## Which pressure gives ZrHf2SiSe8 (Amm2) the wanted lattice parameter a

This exercise finds the pressure giving ZrHf2SiSe8 (Amm2) a lattice parameter a of 5.209 Å, within 0.001 Å. All runs are PBE+D3(BJ) calculations in VASP. Only the settings 0, 0.5, 1 and 1.5 GPa are available for runs.

At 0 GPa, the first calculation yields 5.222 Å. It is known that pressure usually shortens the lattice parameters. The value so far is too high, so the next run uses 1 GPa, with a result of 5.213 Å. A straight line through the last two points hits the target at about 1.44 GPa. At 1.5 GPa, the closest available, we obtain 5.207 Å. The target of 5.209 Å falls between the results for 1 GPa and 1.5 GPa. These are neighbouring settings, and no setting between them is available. Neither result is close enough. The nearest is 1.5 GPa, with 5.207 Å, and a straight line between the two results reaches the target at roughly 1.33 GPa.